Of 15 crystals of space group P3m1, one with a maximum zone-centre phonon frequency without LO shift of 183.35 cm⁻¹, within 10.00 cm⁻¹, is sought. Each candidate is calculated in turn with PET-MAD-S 1.6+D3(BJ) in UPET 0.3.1.

Mean nearest-neighbour distance of the candidates, from earlier calculations:

| candidate | mean nearest-neighbour distance (Å) |
|---|---|
| Zn2TeSe | 2.492 |
| Mg3CdSeS3 | 2.459 |
| GaInAs2 | 2.493 |
| Ga3InTe4 | 2.616 |
| GaInS2 | 2.432 |
| TiSn4Se2S8 | 2.563 |
| YCuTe2 | 2.692 |
| CdPbSe2 | 2.716 |
| AlGaInP3 | 2.382 |
| Si3SnC4 | 1.902 |
| TiSn3Se4S4 | 2.586 |
| GeSnSe3S | 2.593 |
| HfSn3SeS7 | 2.573 |
| Ga2In2SeS3 | 2.464 |
| HfPI | 2.677 |

Earlier results for crystals of space group P3m1 show that those with a larger mean nearest-neighbour distance mostly have a lower maximum zone-centre phonon frequency without LO shift. This guides the choice among the candidates.

1. First candidate: GeSnSe3S, with a maximum zone-centre phonon frequency without LO shift of 341.86 cm⁻¹.
2. Since the last result is too high, the next candidate has a larger mean nearest-neighbour distance: CdPbSe2, at 2.716 Å, giving 176.53 cm⁻¹.

The result matches the target 183.35 cm⁻¹, so this is the crystal looked for. The search stops after two runs.